# Target mean nearest-neighbour distance of CrFeBr6 (single layer): search over the biaxial strain in its plane

The biaxial strain in its plane is varied until the mean nearest-neighbour distance of CrFeBr6 (single layer) lies within 0.001 Å of 2.479 Å. The mean nearest-neighbour distance is obtained with PBEsol in VASP. Only the settings -1.6, -0.8, 0, +0.8 and +1.6 % are available for calculation.

At +1.6 %, the first run yields 2.491 Å.

The last result was too high. The relevant physical fact is that stretching a crystal usually moves its atoms apart. Accordingly, 0 % was chosen next. This run gave 2.483 Å.

The last two runs, joined by a straight line, point to about -0.80 %. The closest available setting, -0.8 %, gives 2.479 Å.

The target is met within the tolerance. The search ends with this run.